Screening of crystals that contain palladium for maximum atomic spin moment

Which of 13 crystals that contain palladium has a maximum atomic spin moment of 2.75 μB, within 0.05 μB? To answer this, the maximum atomic spin moment is calculated for one candidate at a time with PBEsol in Quantum ESPRESSO. Each candidate's density of states near the Fermi level, from earlier calculations, appears in the table below.

| candidate | structure | DOS within 0.2 eV of the Fermi level (states/eV per atom) |
|---|---|---|
| Fe2PdRu | P4/mmm | 1.518 |
| FePd3 | Cu3Au type | 0.850 |
| Fe2Pd | C2/c | 0.893 |
| FeCoNiPd | Pmmm | 0.749 |
| Fe3CoNiPd | Amm2 | 0.833 |
| Zr2FePd3 | R-3m | 1.078 |
| CoPd | Cmmm | 0.964 |
| CoNi3PdPt3 | P-4m2 | 1.167 |
| Fe3Pd2Re3 | Amm2 | 0.875 |
| CoNiPd | P3m1 | 1.186 |
| FeNiPdRh | Pmmm | 0.764 |
| NiPd3 | Cu3Au type | 1.765 |
| Fe2Co3Pd | P3m1 | 1.001 |

Guided by earlier results for crystals that contain palladium, in which a higher density of states near the Fermi level mostly came with a smaller maximum atomic spin moment, the search picks its candidates accordingly.

First in line is FeNiPdRh. Its calculated maximum atomic spin moment is 3.11 μB.

Too high a result leads to CoPd, a candidate with a higher density of states near the Fermi level (0.964 states/eV per atom). The calculation gives 1.98 μB.

According to a linear estimate from the last two results, the target corresponds to a density of states near the Fermi level of about 0.828 states/eV per atom. The nearest remaining candidate is Fe3CoNiPd, at 0.833 states/eV per atom, which yields 2.79 μB.

With this value inside the tolerance, the search is complete after three runs.